The surface energy of films with (001) faces that contain oxygen and the search for a given value

Among 11 films with (001) faces that contain oxygen, I looked for one with a surface energy of 2.0 J/m², within 0.1 J/m², calculating the surface energy with rigid-ion Morse in LAMMPS for one candidate at a time.

As a starting point, here are the mean nearest-neighbour distances of the candidates from earlier calculations.

| candidate | crystal structure | film | mean nearest-neighbour distance (Å) |
|---|---|---|---|
| Mg3Zn2O5(001) | Immm | 22.7 Å | 2.0745 |
| LiScO2(001) | P4_12_12 | 6.6 Å | 1.9722 |
| MgSnO3(001) | C2/m | 18.1 Å | 1.9775 |
| Ba2SnO4(001) | I4/mmm | 6.6 Å | 2.2960 |
| Mg2ZnO3(001) | Immm | 18.2 Å | 2.0755 |
| Ba2MnO3(001) | C2/c | 12.7 Å | 2.2558 |
| Al4SiO8(001) | C2/m | 22.1 Å | 1.7256 |
| MgSiO3(001) | C2/m | 16.5 Å | 1.6800 |
| BaO(001) | rock salt | 13.7 Å | 2.7505 |
| Al2O3(001) | C2/m | 21.9 Å | 1.7284 |
| CaO(001) | rock salt | 9.7 Å | 2.3874 |

For films with (001) faces that contain oxygen, earlier results indicate that the surface energy is mostly lower where the mean nearest-neighbour distance is larger. The choice of candidates followed this.

I began with BaO(001), whose surface energy came out as 0.6 J/m².

The result being too low, the next candidate was Mg3Zn2O5(001), which has a smaller mean nearest-neighbour distance (2.0745 Å). It gave 2.0 J/m².

The search can stop here, as this crystal matches the target value, 2.0 J/m².